A worked example: the volume per atom of MnAu4O4 (I-42m) as a function of the strain along [001] under uniaxial stress

Suppose we need the volume per atom of MnAu4O4 (I-42m) to be 15.487 Å³, to within 0.007 Å³. At which strain along [001] under uniaxial stress does that happen? Calculations with MACE-MPA-0 in MACE can tell us. Keep in mind that runs can only be done at the following settings: -1.5, -0.75, 0, +0.75 and +1.5 %.

To begin, a run at +0.75 % yields 15.562 Å³. So far the value is too high. Since stretching a crystal usually gives it more volume, the next setting should lie on the side this points to, so we try 0 %. It gives 15.524 Å³. Next, we draw a straight line through the last two points. It meets the target near -0.73 %, so we run at -0.75 %, the closest setting, and get 15.491 Å³. That is within the tolerance of the target, so the search is finished.

For reference, here are all the runs from this walkthrough, listed in the order they were carried out.

| strain (%) | volume per atom (Å³) |
|---|---|
| 0.75 | 15.562 |
| 0 | 15.524 |
| -0.75 | 15.491 |